Finding a crystal with the right density of states near the Fermi level among films with (010) faces that contain molybdenum

The task is to find, among 12 films with (010) faces that contain molybdenum, a crystal with a density of states near the Fermi level of 1.163 states/eV per atom, to within 0.030 states/eV per atom, calculating one candidate at a time with PBE in CP2K 2026.2. From earlier calculations we already know the mean nearest-neighbour distance of each candidate, which is listed here:

```
candidate	crystal structure	film	mean nearest-neighbour distance (Å)
TaNb2Mo(010)	–	9 Å, Ta at the surface	2.78
NbMo5(010)	Cmmm	6.7 Å	2.70
MoSiGe(010)	Cmmm	8.1 Å	2.56
WMo2(010)	Fmmm	4.5 Å	2.58
WMo(010)	Cmmm	4.5 Å	2.58
WMoO4(010)	Cmmm	10.5 Å	1.95
TiNb2Mo(010)	–	9 Å, Ti at the surface	2.76
NbMo(010)	–	9 Å, Mo at the surface	2.73
TiMo(010)	Cmmm	9.3 Å	2.68
CoMo2S4(010)	C2/m	8.0 Å	2.28
W3Mo2Si10(010)	Fmmm	7.9 Å	2.55
WMoSi2Ge2(010)	Amm2	9.3 Å	2.56
```

Among earlier results for films with (010) faces that contain molybdenum, those with a larger mean nearest-neighbour distance mostly have a higher density of states near the Fermi level, so that is what guides the choice here.

1. We start with TiNb2Mo(010), and its density of states near the Fermi level comes out as 1.412 states/eV per atom.
2. We're above the target, so we pick WMo2(010), whose mean nearest-neighbour distance of 2.58 Å is smaller. That gives 1.030 states/eV per atom.
3. Drawing a straight line through the last two points, the target should sit near a mean nearest-neighbour distance of 2.64 Å. The closest remaining candidate is TiMo(010), at 2.68 Å, which gives 1.178 states/eV per atom.

So the search stops here, since this crystal is the one we were after, found after three runs.